# A wanted Young's modulus and where to find it among crystals that contain hafnium

We now ask which of 12 crystals that contain hafnium has a Young's modulus of 194.9 GPa, within 10.0 GPa, calculating the Young's modulus for one candidate at a time with PET-OMAD-S in UPET. Before starting, we list the mean nearest-neighbour distance of each candidate, which is known from earlier calculations.

```
candidate	mean nearest-neighbour distance (Å)
HfTaC2 (P-3m1)	2.2840
Hf4Ni4Ge3Sn (P-43m)	2.5229
Hf2TiNbN4 (R3m)	2.1830
Hf6CN3 (Pm)	2.2448
YHfN2 (R-3m)	2.2907
HfVB4 (Immm)	1.9659
MgHfAl4N6 (Cm)	1.9122
HfIrSb (half-Heusler)	2.7162
Hf4ZnSi (I422)	2.7205
HfVSiGe (Cm)	2.5236
Hf2TiC3 (I4/mmm)	2.2036
HfW3Si4 (Pmm2)	2.5230
```

Since earlier results for crystals that contain hafnium mostly pair a larger mean nearest-neighbour distance with a lower Young's modulus, we can use the mean nearest-neighbour distance to steer the search among these candidates.

1. For the first candidate, Hf6CN3, the Young's modulus comes to 275.4 GPa.
2. Since the result is too high, Hf4Ni4Ge3Sn comes next. Its mean nearest-neighbour distance of 2.5229 Å is larger. The calculation gives 188.6 GPa.

Since this is within the tolerance of the target, this crystal is the one we were looking for.